Which of 15 crystals of two elements has a minimum direct gap of 13.27 eV, within 0.50 eV, is determined by calculating the minimum direct gap of one candidate at a time with G0W0@PBEsol in VASP 6.6.1. Geometries were taken from a prior relaxation with r2SCAN.

The table below gives the known mean atomic mass of every candidate.

| candidate | mean atomic mass (u) |
|---|---|
| MgSe (zinc blende) | 51.6 |
| CuP2 (P2_1/c) | 41.8 |
| CaSe (rock salt) | 59.5 |
| AlSb (wurtzite) | 74.4 |
| BaTe (rock salt) | 132.5 |
| Si7Ge (Cm) | 33.7 |
| BeF2 (P6_222) | 15.7 |
| SiO2 (C222_1) | 20.0 |
| MgF2 (rutile) | 20.8 |
| BeF2 (P3_121) | 15.7 |
| SrSe (rock salt) | 83.3 |
| Si7Sn (Amm2) | 39.4 |
| K3Sb (Fm-3m) | 59.8 |
| SiSe2 (C222_1) | 62.0 |
| HgTe (P3_221) | 164.1 |

Among crystals of two elements, a higher mean atomic mass has in earlier results mostly gone with a smaller minimum direct gap, and the choice is made accordingly.

The first calculation, for BaTe, gives 3.01 eV. The result is too low. The next candidate therefore has a lower mean atomic mass: Si7Ge, at 33.7 u, which gives 1.32 eV. The value for Si7Ge runs counter to the rule of thumb and moves away from the target. Factors other than the mean atomic mass evidently contribute, and further candidates are examined. With the value too low, the next choice is BeF2 (P6_222), whose mean atomic mass of 15.7 u is lower. The calculation gives 12.89 eV. The result agrees with the target of 13.27 eV within the tolerance, and this crystal is therefore the one that was sought.